**Finding the right biaxial strain in the (0001) plane for the in-plane stress of GaInSeS (P3m1)**

For GaInSeS (P3m1), we want an in-plane stress of 1.260 GPa (within 0.300 GPa) and ask which biaxial strain in the (0001) plane gives it. Calculations with PBE+D3(BJ) in GPAW were used to find out. Only the settings -3, -1.5, +1.5 and +3 % were possible for the runs.

We started at -3 % and got -3.361 GPa.

Since more stretching needs more tensile stress and our value was too low, it made sense to try +1.5 % next. That run gave 1.389 GPa.

That lies within the tolerance of the target, so no more runs are needed.